Calculations with r2SCAN in VASP 6.6.1 are used to track down the pressure at which the Fermi velocity of ZrH (P4_2/mmc) comes to 4.3 ×10⁵ m/s, allowing a margin of 0.1 ×10⁵ m/s. Because runs can only be performed at 0, 3, 6 and 12 GPa, the question comes down to choosing among these settings.

At 0 GPa, the opening run comes out at 3.9 ×10⁵ m/s.
Since the opening run was already at an extreme setting and fell short, the search could only move in one direction from there. It turned next to 6 GPa, which yields 4.1 ×10⁵ m/s.
On a linear estimate, the target lies at about 12.0 GPa. The nearest setting that can be used is 12 GPa, and it gives 4.3 ×10⁵ m/s.
That falls inside the tolerance, which brings the search to a close.